The aim was a volume per atom of 11.56 Å³ for Cd2Co3Ni3N2 (Pmmm), with a tolerance of 0.02 Å³, reached by varying the strain along [100] under uniaxial stress. All runs were done in UPET at the PET-OMat-S level. Runs were available for 0, +1.5, +3 and +4.5 %, and only for these.

The first run, at +1.5 %, gave 11.53 Å³.

+4.5 % was run next and gave 11.69 Å³. It lay on the side indicated by physics, since stretching a crystal usually gives it more volume and the value so far had been too low.

At +3 %, between +1.5 % and +4.5 %, where the target had been bracketed, the result was 11.61 Å³.

Neither +1.5 % nor +3 % gave a result within the tolerance, although the target of 11.56 Å³ lay between their results and no available setting lay between them. The closest result was 11.53 Å³, for +1.5 %. A straight line between the two results reached the target at about +2.1 %.